## Finding the share of Cd replaced by Mg that gives CdTe (wurtzite) a chosen longitudinal speed of sound

The goal is to find the share of Cd replaced by Mg that gives CdTe (wurtzite) a longitudinal speed of sound of 3.503 km/s, within 0.030 km/s. Calculations with PET-OMAD-S in UPET 0.3.1 are used for this. Results can be computed for 0, 25, 50, 75 and 100 %, but not for any other setting.

The first calculation is at 25 %. The result is 3.216 km/s. This value is too low. One run does not show which way to go. So a second run is made at 75 %. It gives 3.484 km/s. This value is close enough to 3.503 km/s. No further runs are needed.